**Locating a target phonon-limited resistivity at 300 K among crystals of the WC type**

A phonon-limited resistivity at 300 K of 13.5 μΩ cm, within 0.8 μΩ cm, is sought among 13 crystals of the WC type, calculating the candidates one by one with r2SCAN in the unnamed code. For each candidate the Fermi velocity is known from earlier calculations and appears in the following table.

```
candidate  mean Fermi velocity (×10⁵ m/s)
MoN                                   6.5
GaAg                                 12.2
VS                                    3.5
WP                                    7.0
NbS                                   5.7
LiAg                                 10.6
ZnPt                                  8.0
CuIr                                  3.1
MoGe                                  4.3
LiPd                                  8.1
AlRu                                  7.1
IrRu                                  5.7
AgPd                                  6.9
```

Since earlier results for crystals of the WC type mostly pair a higher Fermi velocity with a lower phonon-limited resistivity at 300 K, the search is steered accordingly.

The search starts with AgPd, which gives 3.5 μΩ cm. Since the result is too low, CuIr is taken next, with its lower Fermi velocity of 3.1 ×10⁵ m/s. It gives 23.0 μΩ cm. Since the result lies above the target, the next candidate should have a higher Fermi velocity. The choice is MoN (6.5 ×10⁵ m/s), giving 22.9 μΩ cm. No untried candidate has a Fermi velocity between 6.5 ×10⁵ m/s and 6.9 ×10⁵ m/s, the interval indicated by the results and by the rule guiding the search. The search therefore stops, with the 22.9 μΩ cm of MoN as the nearest result.